This section seeks the biaxial strain in the (0001) plane at which BAs (P6_3/mmc) attains a mean nearest-neighbour distance of 1.9703 Å, to within 0.0060 Å, using r2SCAN+rVV10 as implemented in VASP 6.6.1. Calculations are available only at -3, -1.5, 0, +1.5 and +3 %, so the answer can be given only in terms of these settings.

Starting at 0 %, the first run returns 1.9444 Å.

It is established that stretching a crystal usually moves its atoms apart. As the value found up to this point is too low, the search continued at +3 %, where the calculation gave 2.0027 Å.

A linear estimate from the two latest runs gives about +1.3 % for the target, and the nearest available setting, +1.5 %, produces 1.9736 Å.

This falls within the tolerance around the target of 1.9703 Å, so the search closes after three runs.